## Finding a crystal with a set Debye temperature among crystals that contain hydrogen

Goal: find, among 8 crystals that contain hydrogen, a crystal whose Debye temperature is 806.5 K give or take 20.0 K. Method: PBEsol, code: unnamed code, one crystal per run. From earlier calculations we already know the volume per atom of every candidate. Here they are:

```
candidate	volume per atom (Å³)
Li4AsH (I4_1/a)	14.803
ScHO2 (Pa-3)	8.692
ZnH4SeN2 (P2_1)	10.981
H4NF (P6_3mc)	9.979
MnH4Cl2O2 (C2/m)	12.836
AlHO2 (Pa-3)	6.763
Sr2CaGa3Sn3H3 (R3)	20.712
Ba2Fe2H2Se2O (I4/mmm)	17.968
```

For crystals that contain hydrogen, earlier results show a Debye temperature that is mostly lower where the volume per atom is larger. We let this guide which candidate to try. Our first calculation is for Ba2Fe2H2Se2O: 297.7 K. That is too low, so next we take a crystal with a smaller volume per atom: H4NF, whose volume per atom is 9.979 Å³. It gives 388.8 K. Since we fell short, we look for a smaller volume per atom. AlHO2, at 6.763 Å³, gives 1109.8 K. Fitting a straight line to the last two results gives an estimated volume per atom of 8.116 Å³. ScHO2, at 8.692 Å³, is the best match left. It yields 795.7 K. That meets the target of 806.5 K within the tolerance, and the search stops here.